Calculations with PBEsol in VASP are used to find the pressure at which the lattice parameter a of HfSn3O6 (P4/mmm) comes to 4.058 Å, within 0.002 Å. For this question the available settings are 0, 2, 4 and 6 GPa. No other values can be computed.

At 0 GPa, the first run yields 4.089 Å.

It is known that pressure usually shortens the lattice parameters. As the value obtained so far is too high, the search moves to 4 GPa, and the result there is 4.059 Å. The target, 4.058 Å, is reached within the tolerance, so the search ends.